A search among crystals of space group R-3m that contain oxygen for a chosen elastic constant C11

Which of 10 crystals of space group R-3m that contain oxygen has an elastic constant C11 of 309.7 GPa, within 8.0 GPa? To find out, I calculated the elastic constant C11 of the candidates one at a time with MACE-MPA-0 in MACE. Earlier calculations provide the formation energy for all of the candidates, which I list here.

```json
[
  {"candidate": "ScIn3Cd2O8", "formation energy (eV/atom)": -1.937},
  {"candidate": "YSb5O12", "formation energy (eV/atom)": -1.853},
  {"candidate": "Mg3ZnO4", "formation energy (eV/atom)": -2.484},
  {"candidate": "ZrGeO4", "formation energy (eV/atom)": -2.312},
  {"candidate": "CsLi6BiO6", "formation energy (eV/atom)": -1.775},
  {"candidate": "RbKCd2O3", "formation energy (eV/atom)": -0.886},
  {"candidate": "Y4Hf3SnO14", "formation energy (eV/atom)": -3.476},
  {"candidate": "CaPd4O8", "formation energy (eV/atom)": -0.923},
  {"candidate": "Sc4Cu3AgO8", "formation energy (eV/atom)": -2.467},
  {"candidate": "HgPb2B2O6", "formation energy (eV/atom)": -1.659}
]
```

For crystals of space group R-3m that contain oxygen, earlier results indicate that the elastic constant C11 is mostly lower where the formation energy is higher. The choice of candidates followed this.

The first candidate was YSb5O12, for which the elastic constant C11 came out as 194.7 GPa. To bring the value up, the next crystal needed a lower formation energy. I took Mg3ZnO4, with -2.484 eV/atom, and the result was 298.0 GPa. Since this falls short of the target, I turned to a crystal with a lower formation energy, namely Y4Hf3SnO14 (-3.476 eV/atom), and obtained 309.4 GPa. The search can stop here, as this crystal matches the target value, 309.7 GPa.